Calculations with SG4 in VASP were run on 13 crystals that contain aluminium, one at a time, to find one whose minimum direct gap reached 0.37 eV within 0.05 eV.

The formation energy of each candidate was already known from earlier calculations:

| candidate | structure | formation energy (eV/atom) |
|---|---|---|
| LiAl2AgTe4 | I-4 | -0.42 |
| AlTlAsP | R3m | -0.06 |
| AlCuS2 | Pmn2_1 | -0.67 |
| NaAl2AgTe4 | I-4 | -0.37 |
| AlCuTe2 | Pmn2_1 | -0.18 |
| Al4GaAs3P2 | I-4m2 | -0.38 |
| Al2SbAs | R3m | -0.16 |
| AlInAsP | R3m | -0.27 |
| AlAuSeS | I2_12_12_1 | -0.45 |
| AlAgTe2 | P-4m2 | -0.21 |
| Al4GaSb2As3 | I-4m2 | -0.21 |
| AlInS2 | C2/c | -0.72 |
| Al4GaAs3N2 | I-4m2 | -0.34 |

Guide for the choice: in earlier results for crystals that contain aluminium, those with a higher formation energy mostly had a smaller minimum direct gap.

The first crystal calculated was AlAgTe2, with a result of 0.61 eV.

Above target, so the search went to Al2SbAs, whose formation energy of -0.16 eV/atom is higher. Result: 0.39 eV.

That matched the target of 0.37 eV within the tolerance, and the search among crystals stopped here.